Candidates: 11 crystals that contain cobalt. The elastic constant C44 of each is calculated in turn with SevenNet-l3i5 in SevenNet until one reaches 91.77 GPa within 2.00 GPa. Volume per atom for each candidate, from earlier calculations:

```json
[
  {"candidate": "FeCo2Ni", "structure": "P-6m2", "volume per atom (Å³)": 10.7},
  {"candidate": "Co5CuRu", "structure": "P-6m2", "volume per atom (Å³)": 11.7},
  {"candidate": "Co2ReGe", "structure": "Heusler", "volume per atom (Å³)": 12.6},
  {"candidate": "CoSnO3", "structure": "R32", "volume per atom (Å³)": 11.8},
  {"candidate": "CoNi2W", "structure": "F-43m", "volume per atom (Å³)": 12.0},
  {"candidate": "La2CoO4", "structure": "I4/mmm", "volume per atom (Å³)": 13.9},
  {"candidate": "Al2CoCu2", "structure": "R3m", "volume per atom (Å³)": 12.9},
  {"candidate": "CoIrSi4", "structure": "R-3m", "volume per atom (Å³)": 14.1},
  {"candidate": "Al3CoNiPt", "structure": "P4mm", "volume per atom (Å³)": 12.9},
  {"candidate": "Al4CoCu2Rh", "structure": "P4/mmm", "volume per atom (Å³)": 12.9},
  {"candidate": "CoCu2Au", "structure": "F-43m", "volume per atom (Å³)": 13.4}
]
```

Among crystals that contain cobalt, volume per atom and elastic constant C44 mostly move in opposite directions in earlier results: a larger volume per atom goes with a lower elastic constant C44. The search uses this.

1. Co5CuRu is calculated first. Its elastic constant C44 is 67.58 GPa.
2. The result is below the target, so the next candidate has a smaller volume per atom: FeCo2Ni, at 10.7 Å³. It gives 90.65 GPa.

This crystal satisfies the requirement, so no further candidates are checked. Total: two runs.